This work finds, by PET-OMat-S calculations with UPET 0.3.1, the shear strain between [010] and [100] for which the mean nearest-neighbour distance of ZrHfCo4Si4 (Cmmm) equals 2.350 Å to within 0.001 Å. The accessible settings are limited to 0, +1.8, +3.6 and +5.4 %.

At 0 %, the initial calculation yields 2.369 Å.
Here the first setting, taken from one end of the range, gave too high a result. Consequently, the search moves to +1.8 %, which gives 2.360 Å.
Following a straight line through the latest pair of runs points to roughly +3.8 %. The calculation at +3.6 % returns 2.350 Å.
This lies within the tolerance of the target, so the search ends after three runs.